**Screening crystals of space group P6/mmm by volume per atom**

This search covers 10 crystals of space group P6/mmm. The goal is a volume per atom of 8.3 Å³, within 0.6 Å³. Each candidate is calculated in turn with rev-vdW-DF2 in CP2K 2026.2. Each candidate has a known mean atomic mass. These values are listed here.

```
candidate  mean atomic mass (u)
ZrB2                       37.6
Zr                         91.2
MgB2                       15.3
TiB2                       23.2
SrAg5                     104.5
LaYGa4Rh6                  93.7
BaGa2                      92.3
LaAg2                     118.2
VB2                        24.2
TaB2                       67.5
```

Candidates are chosen with one trend in mind. In earlier results for crystals of space group P6/mmm, those with a higher mean atomic mass mostly show a larger volume per atom.

The first crystal tried is LaYGa4Rh6, with a volume per atom of 17.5 Å³. The last result is too high. A lower mean atomic mass should help, so ZrB2 (37.6 u) is calculated. It gives 10.3 Å³. By a straight line through the last two results, the target lies near a mean atomic mass of 22.0 u. The next candidate is TiB2, with 23.2 u. It gives 8.5 Å³. This crystal reaches 8.3 Å³ within the tolerance. The search stops here.